# Finding the shear strain between [1-100] and [11-20] that gives HfSeS (P3m1) a chosen minimum direct gap

Problem: find the shear strain between [1-100] and [11-20] for which the calculated minimum direct gap of HfSeS (P3m1) lies within 0.02 eV of 1.42 eV. Method: PBE+D3(BJ), in VASP. Only the following settings are available for runs: 0, +1.5, +3 and +4.5 %.

A first calculation at 0 % yields 1.57 eV. The result at the extreme setting exceeds the target, which leaves settings on a single side. Of these, +3 % is the next to run, and it returns 1.35 eV. A straight line through the last two runs reaches the target at about +2.0 %. The nearest available setting is +1.5 %, which gives 1.46 eV. The available settings +1.5 % and +3 % are neighbours, and the target of 1.42 eV lies between their results, yet neither result is within the tolerance. The closest of the two is +1.5 %, with 1.46 eV. A straight line between the two results reaches the target at about +2.0 %.